Using PBE in CP2K, calculate the effective electron mass of 12 crystals of four elements one by one until one comes to 0.200 mₑ within 0.010 mₑ. Structures were relaxed beforehand with r2SCAN.

Band gap for each candidate, from earlier calculations:

| candidate | structure | band gap (eV) |
|---|---|---|
| K3NaTe2O6 | P-3 | 3.501 |
| GaB5Sb2As4 | Cm | 0.381 |
| Zr2HfPb3S9 | Cmmm | 0.662 |
| Mg3Pb3Se4S2 | P4mm | 0.889 |
| K4ZnAsP | R3m | 0.929 |
| Ba4Sn5PbO15 | P4/mmm | 0.698 |
| SrCaZr2O6 | P4/mmm | 3.308 |
| Si2GeSnO8 | P3m1 | 2.998 |
| Y2SiSnO7 | Cm | 3.855 |
| Sc2InBN4 | P3m1 | 1.056 |
| YSc2In3N6 | C2/m | 1.757 |
| Al2Ga3InN6 | Cm | 1.860 |

For crystals of four elements, a larger band gap has mostly gone with a larger effective electron mass in earlier results. This guides the choice here.

The first crystal calculated is Y2SiSnO7, giving 0.526 mₑ. The value is too high, so the next pick has a smaller band gap. Al2Ga3InN6, with 1.860 eV, gives 0.200 mₑ. Match found: this is the crystal that was looked for. Search closed.